# A crystal with the target refractive index among crystals of space group Pmm2

Among 8 crystals of space group Pmm2, I searched for one whose refractive index equals 2.930 to within 0.030, using LDA calculations in VASP 6.6.1, one candidate at a time.

The table below gives the band gap of every candidate, taken from earlier calculations.

```
candidate   band gap (eV)
SrZr2PbO6           3.405
BaSrZrTiO6          2.400
BaSrHfTiO6          2.449
Al4AsP3             1.194
AlGaAsP             1.086
Zr2SnPbO6           1.490
CaZr2PbO6           3.267
Sc2AlInN4           1.123
```

Earlier results for crystals of space group Pmm2 show that those with a larger band gap mostly have a lower refractive index. I used this to guide the choice of the next candidate.

The refractive index of CaZr2PbO6, the first candidate, is 2.279.

To raise the result, I turned to Zr2SnPbO6, which has a smaller band gap of 1.490 eV. Its result is 2.533.

Because this is too low, I picked Sc2AlInN4 next, with a smaller band gap (1.123 eV). The calculation yields 2.908.

The search therefore ends here, with this crystal as the one sought.